Search over biaxial strain in the (0001) plane for a set band gap in Mg2TeS (P3m1)

Calculations with GLLB-SC, run in GPAW 26.7.0, are used to find the biaxial strain in the (0001) plane at which Mg2TeS (P3m1) has a band gap of 3.71 eV to within 0.03 eV. Before the calculations, the structures were relaxed using PBEsol. Runs can be performed only at -2, -1, 0, +1 and +2 %.

First run: 3.48 eV at 0 %. The result falls short of the target. To find the direction, a second run is made at +1 %, which gives 3.60 eV. A linear estimate from the last two runs puts the target near +1.9 %. The closest setting available, +2 %, gives 3.71 eV. This is within the tolerance, so the search ends.